### Finding the pressure at which Cs2AgBiBr6 (Fm-3m) reaches a target elastic constant C12

The task is to find the pressure at which Cs2AgBiBr6 (Fm-3m) has an elastic constant C12 of 25 GPa, to within 1 GPa. Each run uses PBEsol in VASP. Runs can only be done at 0, 1, 2 and 4 GPa. Nothing in between is available.

The first run, at 4 GPa, gives 27 GPa. With the first run at an extreme setting giving too high a value, there was only one way to go, and 1 GPa was run next, giving 20 GPa.

Between 1 GPa and 4 GPa the value crosses the target, so 2 GPa is tried next, giving 22 GPa. Settings 2 GPa and 4 GPa are neighbours, and their results enclose 25 GPa. Both miss the tolerance. The best available choice is 4 GPa, giving 27 GPa, while a straight line between the two results crosses the target at about 3.2 GPa.